**Finding the biaxial strain in the (11-20) plane that gives TaB2 (P6/mmm) the wanted electron mean free path at 300 K**

In this exercise, the biaxial strain in the (11-20) plane is varied until the electron mean free path at 300 K of TaB2 (P6/mmm) lies within 0.06 nm of 7.63 nm. The electron mean free path at 300 K is calculated with PBEsol in the unnamed code. You may choose from -3, -2, -1 and 0 %, and no other settings are possible.

We start at 0 % and obtain 6.64 nm. Since the starting setting was an extreme one and its result came out too low, the search can only move in one direction. Trying -2 % gives 7.64 nm.

At -2 %, with 7.64 nm, the target of 7.63 nm is met. The search took two runs. If one interpolates between the runs, 7.63 nm itself falls at about -1.98 %.